Calculations with v2-sregTM, run in VASP, were set up to find the biaxial strain in the (001) plane at which the band gap of ZrGeO4 (I4_1/a) reached 3.547 eV, give or take 0.030 eV. The calculations started from structures that had already been relaxed with r2SCAN. Only a fixed set of settings was available for the simulations: 0, +1.5, +3 and +4.5 %.

The search began at +1.5 %, which gave 4.038 eV. That was too high, and a single run could not show which way to go, so a second run followed at 0 %. It gave 4.217 eV. Fitting a straight line to the last two runs gave an estimate of about +5.6 %. The closest available setting was +4.5 %, and it yielded 3.534 eV. This result fell within the tolerance, so no further runs were needed. In all, the search took three runs.

The table that follows records all the runs in the order they took place.

| strain (%) | band gap (eV) |
|---|---|
| 1.5 | 4.038 |
| 0 | 4.217 |
| 4.5 | 3.534 |